At which biaxial strain in the (001) plane does the density of Pd2Pt2Si3Ge (Pm) come to 9.88 g/cm³, within 0.02 g/cm³? This is determined below with PBE in CP2K. The settings considered here are restricted to -2, -1, 0, +1 and +2 %.

The first run, at 0 %, yields 10.04 g/cm³. It is known that stretching a crystal usually lowers its density. With the current value too high, the calculation was therefore repeated at +1 %, which yielded 9.94 g/cm³.

From a straight line through the two most recent results, the target is expected at about +1.6 %. The run is made at +2 %, the nearest available setting, and gives 9.84 g/cm³. The target of 9.88 g/cm³ lies between the results for the neighbouring settings +1 % and +2 %, but neither result falls within the tolerance. The closest is +2 %, with 9.84 g/cm³. Linear interpolation between the two results places the target at about +1.6 %.